I looked for the biaxial strain in the (100) plane that brings the effective hole mass of AlGa5In2N8 (Cm) to 0.270 mₑ, within 0.006 mₑ, using PBE in SIESTA. Runs are limited to 0, +1.5, +3 and +4.5 %, and no other settings are available.

I started at 0 % and got 0.396 mₑ.

That first value was too high, and because it came from the setting at the edge of the range, there's just one direction left to try. +3 % came next and gave 0.299 mₑ.

Going by a straight line through the previous two points, the target should be near +3.9 %. At +4.5 %, the nearest setting on offer, the result is 0.269 mₑ.

This one is inside the tolerance, which ends the search.